# Searching films with (110) faces for a target surface energy

Among 9 films with (110) faces, we looked for a surface energy of 0.649 J/m², within 0.060 J/m². The surface energy was computed with PET-OMat-S+D3(BJ) in UPET 0.3.1 for one candidate at a time.

Earlier calculations give the mean nearest-neighbour distance of every candidate. These values are listed below.

| candidate | crystal structure | film | mean nearest-neighbour distance (Å) |
|---|---|---|---|
| Mg2CdO3(110) | I4/mmm | 4.4 Å | 2.12 |
| BAs(110) | zinc blende | 5.1 Å | 2.04 |
| Sc4InN5(110) | I4/mmm | 9.1 Å | 2.20 |
| InAgSe2(110) | I-42d | 8.6 Å | 2.58 |
| InAs(110) | zinc blende | 6.5 Å | 2.65 |
| KCl(110) | rock salt | 8.8 Å | 3.06 |
| ZnO(110) | zinc blende | 9.8 Å | 1.94 |
| Ti2GaPt2Sb(110) | I-42d | 6.4 Å | 2.56 |
| LuPO4(110) | I4_1/amd | 4.8 Å | 1.66 |

Among films with (110) faces, a larger mean nearest-neighbour distance mostly goes with a lower surface energy, according to earlier results. This trend guided the search.

We began with Ti2GaPt2Sb(110), which gives 2.105 J/m².

To lower the result, we chose KCl(110), whose mean nearest-neighbour distance is larger (3.06 Å). This gives 0.364 J/m².

The result falls short of the target. InAs(110), with its smaller mean nearest-neighbour distance of 2.65 Å, gives 0.680 J/m².

Its value matches 0.649 J/m² within the tolerance, so this crystal is the one we looked for.